# Choosing the strain along [1-100] under uniaxial stress at which HfWC2 (R-3m) attains a required mean nearest-neighbour distance

At which strain along [1-100] under uniaxial stress does the mean nearest-neighbour distance of HfWC2 (R-3m) reach 2.2179 Å, to within 0.0010 Å? Calculations with PBE in VASP 6.6.1 are used to find out. A run may be requested at -2, -1, 0, +1 and +2 %, but not at any other setting.

We begin at 0 %, which gives 2.2288 Å.
As things stand the result is too high. We know that stretching a crystal usually moves its atoms apart, and this points towards -2 %. That setting gives 2.2085 Å.
A linear estimate from the last two runs puts the target at roughly -1.1 %. We therefore run at -1 %, the closest available setting, and obtain 2.2184 Å.
Since this is close enough to 2.2179 Å, the search ends at this point.